At what strain along [0001] under uniaxial stress does the minimum direct gap of SiO2 (P6_222) come to 6.10 eV, to within 0.01 eV? I looked for it with LDA, run in SIESTA 5.4.2. The runs are limited to -2.25, -1.5, -0.75 and 0 %.

I started at -2.25 %. That gives 6.13 eV. Since the first run already used a setting at the end of the range, there was nowhere to go but back. Its value had been too high. I moved to -0.75 %. That run gives 6.06 eV. A straight line through the last two runs reaches the target at about -1.61 %. The nearest available setting is -1.5 %, which gives 6.10 eV. This one is within the tolerance. The search is finished.